The task is to find, among 16 crystals that contain gallium, a crystal whose elastic constant C11 is 248.2 GPa, with a tolerance of 10.0 GPa. Each candidate is calculated in turn using MACE-MPA-0 in MACE 0.3.16.

Earlier calculations give the formation energy for every candidate, as set out in the following table.

```
candidate    structure  formation energy (eV/atom)
AlGaO3             R32                       −2.57
Lu3GaO6             R3                       −3.32
GaInS3             R-3                       −0.49
Mn3Ga2Co6Ge      P-3m1                       −0.26
HfGaNi2As         I4mm                       −0.48
Ga3In5N8           P-4                       −0.15
Mg4GaRe          F-43m                        0.57
Al2GaInO6        P-6m2                       −2.15
Lu2MgGa        Heusler                       −0.30
Ca2GaOsO6        Fm-3m                       −2.09
Nb6GaPb           Pm-3                       −0.05
Ga2In5Sb7          R3m                       −0.12
Ga2In5As7          R3m                       −0.25
Al4Ga           I4/mmm                        0.01
Ga6Sb2P3N         P3m1                       −0.15
KGa9Co2         P6/mmm                       −0.24
```

Since earlier results for crystals that contain gallium show the elastic constant C11 mostly to be lower when the formation energy is higher, the candidates are chosen with this in mind.

For the first candidate, Ga2In5As7, the elastic constant C11 comes out at 87.6 GPa. Since the value falls short of the target, the next candidate should have a lower formation energy. This is Al2GaInO6, at −2.15 eV/atom, which yields 245.6 GPa. This crystal meets the requirement, and the search is complete.